Finding the biaxial strain in the (0001) plane at which Ge4SnTe4Se (R3m) reaches a target strain normal to the plane

Here the biaxial strain in the (0001) plane is varied until the strain normal to the plane of Ge4SnTe4Se (R3m) comes to 3.100 %, allowing 0.300 % either way. Each run is an rVV10 calculation in the unnamed plane-wave code. Only the following settings can be run: -2.4, -1.2, +1.2 and +2.4 %.

The first calculation is at +1.2 % and yields -1.327 %. The value so far is too low. Since a crystal that is stretched in a plane usually gets thinner across it, the next setting to try is -1.2 %, which gives 1.421 %. A linear estimate based on the last two runs suggests -2.7 %. The closest setting is -2.4 %, and the calculation there gives 2.985 %. This result is close enough to 3.100 %, and the search ends after three runs.